## Adjusting strain along [1-100] under uniaxial stress to reach a chosen uniaxial stress in B2PN (P3m1)

Target: a uniaxial stress of −2.29 GPa for B2PN (P3m1), within 0.20 GPa. To get there, the strain along [1-100] under uniaxial stress is changed and each run is calculated in MACE with MACE-MPA-0. Runs can be done only at -1, -0.5, +0.5 and +1 %.

Run 1, at −0.5 %, yields −1.08 GPa. Current value too high. As more stretching needs more tensile stress, −1 % is the setting to try now. It gives −2.22 GPa. This meets the target of −2.29 GPa. Search ends.